### Matching a target maximum zone-centre phonon frequency without LO shift within a set of crystals of space group Imm2

Here we search among 8 crystals of space group Imm2 for a crystal with a maximum zone-centre phonon frequency without LO shift of 650.57 cm⁻¹, give or take 20.00 cm⁻¹. Each candidate is calculated separately with PET-OMat-S in UPET.

For each candidate we also know the mean nearest-neighbour distance from previous calculations. These values are collected in the following table.

\begin{tabular}{lr}
\hline
candidate & mean nearest-neighbour distance (Å) \\
\hline
Hf2MoCN2 & 2.2022 \\
TiTa2CrO8 & 1.9915 \\
GeSn2Pb7 & 2.9362 \\
AlGa2As3 & 2.4846 \\
TiNbMo2 & 2.7164 \\
Cd3Pb2SeS4 & 2.6776 \\
Ga4InSb2As3 & 2.5740 \\
InAu2Sb3 & 2.7397 \\
\hline
\end{tabular}

For crystals of space group Imm2, earlier results suggest that a larger mean nearest-neighbour distance usually goes together with a lower maximum zone-centre phonon frequency without LO shift. This gives us a useful hint about which candidate to try next.

To get started, we calculate InAu2Sb3 and obtain 154.99 cm⁻¹. Since the result is too low, the next candidate should have a smaller mean nearest-neighbour distance. TiTa2CrO8, at 1.9915 Å, gives 773.51 cm⁻¹. Estimate by straight line: mean nearest-neighbour distance ≈ 2.1402 Å. Next Hf2MoCN2 (2.2022 Å): 658.51 cm⁻¹. That is close enough to 650.57 cm⁻¹, which makes this crystal the one we wanted. We needed three runs to find it.